## Searching among crystals of four elements for a target minimum direct gap

Among 15 crystals of four elements, we look for a minimum direct gap of 1.136 eV, allowing a tolerance of 0.100 eV. The minimum direct gap is computed with PBEsol in GPAW, one candidate at a time. Values of the formation energy are already available for all candidates from earlier calculations and are summarized in the following table.

```
candidate   structure  formation energy (eV/atom)
ZrHfTi2O8        C222                      -3.281
Na6BiSbO8          P2                      -1.564
Zr2HfTiO8       P-4m2                      -3.359
Mg3CdSe3S         R3m                      -1.090
RbMg4As2P      P4/mmm                      -0.635
SrLi3GaTe4      P-43m                      -0.697
NaSn2BiO6      P4/mmm                      -1.510
Sr2ZrHfO6        Amm2                      -3.358
Ca8Bi3PO2        Amm2                      -1.598
ZrHf2SnO8        C2/m                      -2.998
RbKPtI6         F-43m                      -0.978
NaAl2AgTe4        I-4                      -0.432
Na2ZnSnO4        C2/m                      -1.688
Zn2Al3InO8       R-3m                      -2.351
Zn4HgSe2S3         Cm                      -0.622
```

Earlier results for crystals of four elements show a tendency for the minimum direct gap to be smaller when the formation energy is higher. This is used to guide the selection.

For ZrHf2SnO8, the first candidate, the minimum direct gap comes out as 2.454 eV. With the result above the target, we continue with Ca8Bi3PO2, whose formation energy is higher at -1.598 eV/atom. It gives 1.173 eV. This value agrees with the target of 1.136 eV within the tolerance, so this crystal is the one looked for.